### LaPb3 (Cu3Au type): Poisson's ratio as a function of share of Pb replaced by Sn

Which share of Pb replaced by Sn gives LaPb3 (Cu3Au type) a Poisson's ratio of 0.2850? The tolerance is 0.0010. Runs with PBE in VASP settle this. Each run must use one of the settings 0, 33.3, 66.7 and 100 %.

A first calculation at 33.3 % yields 0.3028.

The value is too high. One run gives no direction. The second run, at 100 %, yields 0.2851.

This lies within the tolerance, and the search ends.